### Finding the pressure at which TaVMoSi6 (P2) reaches a target mean nearest-neighbour distance

At which pressure does the mean nearest-neighbour distance of TaVMoSi6 (P2) come to 2.5124 Å, within 0.0010 Å? This was determined from PBE calculations in GPAW. Within this study, runs can be made at 0, 1.5, 3 and 6 GPa and at no other setting.

Our initial setting of 0 GPa gives 2.5236 Å.

At this stage the result was too high. It is known that pressure usually brings the atoms closer together, so 3 GPa was chosen next, giving 2.5118 Å.

Since this result is within the tolerance, no further runs were needed. In total, the search took two runs.